Using r2SCAN in the unnamed plane-wave code, we calculate the volume per atom of 15 crystals that contain tantalum one after the other until one of them comes within 0.200 Å³ of 10.359 Å³.

The table below lists the mean atomic mass of each candidate, which is already known.

| candidate | mean atomic mass (u) |
|---|---|
| TiTaNb5Ru7 (Amm2) | 100 |
| TaP (NiAs type) | 106 |
| Li2TaSbO6 (R-3) | 41 |
| Hf6TaC4N3 (R3m) | 96 |
| Sr4TaRhO8 (C2/m) | 54 |
| Ta2W3C5 (P-6m2) | 97 |
| ZrHf2TaN4 (P3m1) | 86 |
| TiTaAlC (P-3m1) | 67 |
| TaMo2SiC4 (P3m1) | 56 |
| TaWMoAs3 (R3) | 114 |
| LiTa2Mo (Heusler) | 116 |
| Ta3NbSe8 (C2/m) | 106 |
| TiTaVC3 (Imm2) | 53 |
| LuTa3O9 (Pnma) | 66 |
| LiTaO3 (P2_1/c) | 47 |

In crystals that contain tantalum, as earlier results show, the volume per atom is mostly larger when the mean atomic mass is higher. This served as our guide in the search.

Our first candidate, TiTaAlC, gives a volume per atom of 14.074 Å³. Too high, so we move to a lower mean atomic mass. The candidate LiTaO3 has 47 u and gives 12.030 Å³. The result is above the target. We therefore pick Li2TaSbO6, whose mean atomic mass is lower at 41 u, and obtain 10.461 Å³. Since this crystal meets the target, we stop here.